We want to find the share of Ba replaced by Sr that brings the lattice parameter a of BaTiO3 (cubic perovskite) to 3.9159 Å, within 0.0040 Å. The lattice parameter a is calculated with LDA, using Quantum ESPRESSO 7.5. The available settings are limited to 0, 33.3, 66.7 and 100 %, and no runs are possible between or beyond them.

The search begins at 66.7 %. The result is 3.8882 Å. This is too low, and one run alone does not show which way to go, so a second run is made at 100 %. It gives 3.8579 Å. From the last two runs, a linear estimate places the target near 36 %. The run at 33.3 %, the nearest available setting, gives 3.9172 Å. That result is close enough to 3.9159 Å, and the search stops.